## Selecting crystals that contain nitrogen by band gap

Among 9 crystals that contain nitrogen, the target is a band gap of 4.238 eV to within 0.080 eV. Calculations use LAK in VASP and treat one candidate at a time. Lattice parameters and atomic positions were fixed at the values from a PBEsol relaxation. The mean atomic mass of each candidate, known beforehand, is listed here.

```
candidate  structure  mean atomic mass (u)
InAlN2         P-6m2                 42.45
Y2AlGaN4        P3m1                 41.32
HfMoSiN          R3m                 79.13
Sc2AlInN4        R3m                 35.97
MoN         P6_3/mmc                 54.98
Si3Ge3N8          Pm                 29.59
Sc2CuSnN4      P-6m2                 41.02
W2MoN3         P-6m2                 84.28
InAlN2        P4/mmm                 42.45
```

Among crystals that contain nitrogen, a higher mean atomic mass has mostly gone with a smaller band gap in earlier results, and the search uses this as a guide. We start with InAlN2 (P-6m2): 1.560 eV. Since the value is below the target, the next candidate has a lower mean atomic mass: Si3Ge3N8 at 29.59 u, giving 4.236 eV. This crystal fits the requirement within the tolerance, which completes the search after two runs.